This section determines, by PET-MAD-S 1.6 calculations in UPET, the biaxial strain in the (001) plane that brings the mean nearest-neighbour distance of Zr2NbO6 (Immm) to 2.142 Å within 0.001 Å. Only the settings -2.4, -1.6, -0.8 and 0 % can be computed.

The first run, at 0 %, gives 2.171 Å. It is known that stretching a crystal usually moves its atoms apart. With the present value too high, the next run uses -0.8 % and gives 2.164 Å. The last step moved in the right direction but not far enough, so the next run is at -2.4 %, further on. It gives 2.142 Å. The result lies within the tolerance, so the search ends here.